To find out at which biaxial strain in its plane the electron affinity of Sb2Te3 (single layer) equals 4.490 eV to within 0.030 eV, a series of HSE06@PBE calculations was run in GPAW. The crystal structures used here had already been relaxed with PBE before these calculations were carried out. Only the settings -2, -1, 0, +1 and +2 % were available for the runs.

I started with a run at -2 %, which gives 3.804 eV. A value below the target was obtained in the first run, which used a setting at one end of the range. The search is therefore continued on the one remaining side, with -1 %. The result is 3.982 eV. Drawing a straight line through the last two results, the target would be reached at about +1.9 %. The closest setting available is +2 %, and it gives 4.479 eV. This is close enough to the target of 4.490 eV, so the search ended after three runs.